## Finding a given degree of spin polarisation near the Fermi level among crystals that contain oxygen

Task: find which of 12 crystals that contain oxygen has a degree of spin polarisation near the Fermi level of 100 %, within 4 %. Degree of spin polarisation near the Fermi level calculated one candidate at a time with LDA in VASP. Input structures: relaxed with PBEsol.

Listed below: candidates and mean atomic mass (known beforehand).

```
candidate         structure  mean atomic mass (u)
LaLuFe2O6               R32                 52.16
SrRuO3     cubic perovskite                 47.34
CuSnO3                  R32                 46.05
LaFe2BiO6               R32                 55.56
BaSrRu2O6             Fm-3m                 52.31
La2AlRuO6              I4/m                 50.19
TiBO3                  R-3c                 21.33
Ba2MnFeO6            P4/mmm                 48.14
MgFeO2               P4/mmm                 28.04
VPbO3      cubic perovskite                 61.23
VBO3                   R-3c                 21.95
Cd2MoSiO6             Fm-3m                 44.48
```

Previous results for crystals that contain oxygen: higher mean atomic mass, mostly lower degree of spin polarisation near the Fermi level. Used to order the candidates.

Began with CuSnO3, which gives 84 %.

To bring the result up, Cd2MoSiO6 is calculated next, with a lower mean atomic mass of 44.48 u. It gives 20 %.

Away from the target with Cd2MoSiO6, contrary to what mean atomic mass suggested. Continuing the search. To bring the result up, TiBO3 is calculated next, with a lower mean atomic mass of 21.33 u. It gives 99 %.

This crystal fits. No further candidates checked.